Question: for which share of Si replaced by Ge is the Debye temperature of Si (diamond) equal to 616.7 K, within 10.0 K? I settle it with calculations at the PBEsol level in GPAW. The settings available to me are 0, 25, 62.5, 75 and 100 %, and nothing in between.

A first run at 62.5 % yields 420.6 K. The value is below the target. To learn which direction raises it, I run a second point at 100 % and get 347.9 K. The direction was wrong, so my next run is at 25 %, on the opposite side, giving 517.6 K.

The last step went the right way but not far enough, so I go on to 0 %. It gives 623.2 K. I am now within the tolerance of the target and stop after four runs. For exactly 616.7 K, interpolation between my runs gives about 1.5 %.